Among 8 crystals of space group P-3m1, we look for an effective hole mass of 0.8 mₑ within 0.1 mₑ, computing each candidate with rSCAN in VASP 6.6.1. Before these calculations, we relax the crystal structures with r2SCAN.

The following table gives the band gap of the candidates, as obtained in earlier calculations.

```
candidate	band gap (eV)
KNaBr2	4.8
ScBiO3	2.2
YBiO3	2.5
Ba3As2S8	1.5
LaBiO3	2.8
AlBiO3	1.9
CdPb2Te3	0.3
KAgBr2	2.8
```

The choice follows a trend seen in earlier results for crystals of space group P-3m1. Those with a larger band gap mostly also have a larger effective hole mass.

We start with AlBiO3. The calculation gives 1.4 mₑ.

Since the result is too high, we go to a smaller band gap: CdPb2Te3, at 0.3 eV, gives 0.4 mₑ.

Since the result is too low, we go to a larger band gap: Ba3As2S8, at 1.5 eV, gives 0.8 mₑ.

This crystal is the one the search looks for, and the search ends after three runs.